Target: a density of 16.36 g/cm³ for WN (P6_3mc), within 0.01 g/cm³. I vary the strain along [0001] under uniaxial stress and calculate with PBEsol, using VASP. Only -1, 0, +1 and +2 % can be computed, so I stay with those.

I begin with 0 % and get 16.42 g/cm³. So far the result is too high. I know that stretching a crystal usually lowers its density. That points to +2 %, and there I got 16.30 g/cm³. A straight line through the last two runs reaches the target at about +1.0 %. The nearest setting available is +1 %, which gives 16.37 g/cm³. This result is within the tolerance, so no further runs are needed.

Below are all runs, in the order in which I ran them.

```
strain (%),density (g/cm³)
0,16.42
2,16.30
1,16.37
```